Finding the strain along [100] under uniaxial stress at which Al3Ga3AsP5 (Pmm2) reaches a target transverse strain

We sought the strain along [100] under uniaxial stress at which the transverse strain of Al3Ga3AsP5 (Pmm2) reaches 0.107 %, within 0.020 %, using PET-MAD-S 1.6 calculations in UPET. Within this study, runs can be made at -1, -0.5, +0.5 and +1 % and at no other setting.

The first run, at -1 %, gives 0.231 %. At this stage the result was too high. It is known that a crystal that is stretched in one direction usually shrinks across it, so -0.5 % was chosen next, giving 0.114 %. Since this result is within the tolerance, no further runs were needed. In total, the search took two runs.